This memo records a search for the share of Ni replaced by Co at which Ta2Ni (I4/mcm) has a lattice parameter c of 4.9261 Å, within 0.0005 Å, using EAM in LAMMPS 22 Jul 2025. Runs are available only at the following settings: 0, 6.25, 12.5 and 25 %.

The search starts at 6.25 %, which gives 4.9183 Å.

Since the result falls short of the target and a single point gives no direction, a probe at 12.5 % follows. It returns 4.9205 Å.

From a straight line through the two latest results, the target falls at roughly 28.4 %. The closest available setting is 25 %. It yields 4.9261 Å.

The target of 4.9261 Å is met within tolerance, and the search stops here.